For Al2Cu (antifluorite), the biaxial strain in the (001) plane giving a Fermi velocity of 11.03 ×10⁵ m/s, with a tolerance of 0.02 ×10⁵ m/s, was searched for. The calculations were carried out at the PBEsol level using Quantum ESPRESSO. Only the settings -3, -2, -1 and 0 % can be used for the runs.

The starting point was -2 %, for which 11.20 ×10⁵ m/s was found.

The first value lies above the target. To establish which way to proceed, a second run was carried out at -1 %. The result was 11.35 ×10⁵ m/s.

The last two results, joined by a straight line, place the target at about -3.1 %. At -3 %, the nearest setting available, 11.02 ×10⁵ m/s was obtained.

This lies within the tolerance, and the search is ended.

The complete sequence of runs is given in the following table.

| strain (%) | mean Fermi velocity (×10⁵ m/s) |
|---|---|
| -2 | 11.20 |
| -1 | 11.35 |
| -3 | 11.02 |